A crystal with a minimum direct gap of 5.339 eV within 0.200 eV is sought among 11 crystals that contain chlorine. The calculations, performed one candidate at a time, employ HSE06@PBE in GPAW 26.7.0. Prior to these calculations, all structures had been relaxed using r2SCAN. For every candidate, the mean atomic mass is available beforehand and is summarized in the table.

```
candidate   structure  mean atomic mass (u)
In2ICl         P4/mmm                 98.00
Au5Cl4F        I4/mmm                114.56
K2ICl          P4/mmm                 60.14
PbCl2          rutile                 92.70
KAuCl4         P2_1/c                 62.98
YCl3           P6_3/m                 48.81
RbAgCl2         P-3m1                 66.06
Rb2ICl         P4/mmm                 83.32
CaClF          P4/nmm                 31.51
Cs2LiLuCl6      Fm-3m                 66.04
LaClO          P4/nmm                 63.45
```

As earlier results for crystals that contain chlorine show, candidates whose mean atomic mass is higher usually have a minimum direct gap that is smaller. The search is steered by this trend.

We begin with CaClF, for which the minimum direct gap comes out as 7.398 eV.

The value lies above the target. The next candidate, K2ICl, has a higher mean atomic mass of 60.14 u and gives 5.243 eV.

Its result meets the target of 5.339 eV, so this is the crystal that was looked for.